### Finding the pressure at which K2GeSnCl6 (P4/mmm) reaches a set density

For K2GeSnCl6 (P4/mmm), find the pressure at which the density comes to 2.819 g/cm³ within 0.030 g/cm³. Each run is a calculation with PBEsol in SIESTA. Results can be obtained for 0, 2, 4, 6 and 8 GPa, and for no other settings.

The first run, at 0 GPa, gives 2.680 g/cm³. Next step: 4 GPa, chosen because the value is too low and pressure raises the density. This run gives 2.971 g/cm³.

Drawing a straight line through the last two results puts the target at about 1.9 GPa, so 2 GPa is run next and gives 2.837 g/cm³. Since this lies within the tolerance of the target value, no further runs are needed.